## Biaxial strain in the (001) plane as a control on the band gap of HfTiO4 (I-4m2)

We sought the biaxial strain in the (001) plane at which the band gap of HfTiO4 (I-4m2) reached 3.72 eV to within 0.03 eV, using G0W0@PBE calculations in VASP 6.6.1. The structures had been relaxed beforehand with PBEsol. Only the settings -2.4, -1.2, 0, +1.2 and +2.4 % were accessible to the calculations.

The search began at +1.2 %, with a result of 3.84 eV. As the value was too high and the direction unclear, we made a second run at -1.2 %. The result was 4.13 eV.

A straight line through the last two runs reached the target at about +2.2 %. The nearest available setting was +2.4 %, which gave 3.72 eV. This met the target of 3.72 eV within the tolerance after three runs in total.

The following table records each run in the sequence in which it was performed.

```
strain (%)  band gap (eV)
1.2                  3.84
-1.2                 4.13
2.4                  3.72
```